Target: a surface energy of 0.578 J/m² (within 0.007 J/m²) for SrSi (Cmcm). The thickness of a film with (001) faces is varied and each setting is calculated with PBE in GPAW 26.7.0. Calculations are available only at 6.1, 8.1, 10.1 and 12.1 Å.

A first calculation at 10.1 Å yields 0.607 J/m². Above target, direction unknown: a run at 8.1 Å gives 0.650 J/m². The last step went the wrong way, so 12.1 Å, on the other side, is next. It gives 0.577 J/m². This value is close enough to 0.578 J/m², so no further runs are needed. Total: three runs.